## Matching a required Debye temperature within a set of crystals of four elements

A Debye temperature of 146.02 K, with a tolerance of 20.00 K, is to be found among 11 crystals of four elements. Each candidate is calculated separately with PET-MAD-S 1.6 in UPET.

Earlier calculations provide volume per atom for all candidates, as summarised below.

```
candidate   structure  volume per atom (Å³)
Al2Ga3InN6       P31m                 11.63
Cd10Te8SeS         Cm                 33.50
GaInTl2Se4      I-42m                 27.80
TaNbW2Si8         P-1                 13.86
Ta2NbWS8         P2/m                 19.03
K4GeCS6         P-62m                 28.10
CsRbBa2I6      Pmn2_1                 48.79
Cd2HgSeS2          Cm                 26.75
HfTiV4H8          I-4                  7.68
NaLaTeSe          R3m                 31.24
Al2In2Se5S         C2                 22.49
```

Among crystals of four elements, Debye temperature mostly falls as volume per atom rises according to earlier results. This trend was used to pick the next candidate.

1. For NaLaTeSe, taken as the first candidate, 212.31 K is obtained.
2. Too high a value is obtained, so the search moves to a larger volume per atom. Cd10Te8SeS, at 33.50 Å³, gives 156.47 K.

This crystal is thus the one that was sought, found after two runs.